Strain along [010] under uniaxial stress as a means to set the uniaxial stress of NbVO4 (Pmma)

The question is at which strain along [010] under uniaxial stress the uniaxial stress of NbVO4 (Pmma) reaches -4.1 GPa, within 0.4 GPa. Calculations with MACE-MPA-0 in MACE answer it. Runs are available only at -3, -1.5, +1.5 and +3 %.

A first run is made at -1.5 %. The result is -2.0 GPa.

The result so far is too high. Since more stretching needs more tensile stress, the next setting is -3 %. It gives -3.9 GPa. This lies close enough to the target of -4.1 GPa. The search stops after two runs.